Tuning NaYAsBr (R3m) to a wanted lattice parameter a by varying the pressure

We want the pressure at which NaYAsBr (R3m) has a lattice parameter a of 4.08 Å, give or take 0.01 Å. The runs below use LDA in Quantum ESPRESSO 7.5. Only the following settings are available for the runs: 0, 2, 4, 6 and 8 GPa.

The first run, at 0 GPa, gives 4.12 Å. At this point the result is too high. The physics helps here: pressure usually shortens the lattice parameters. So 4 GPa is the sensible next step, and it returns 4.04 Å. The linear estimate through the last two runs is about 2.0 GPa. Running the nearest setting, 2 GPa, gives 4.08 Å. The result is within the tolerance around the target, which ends the search after three runs.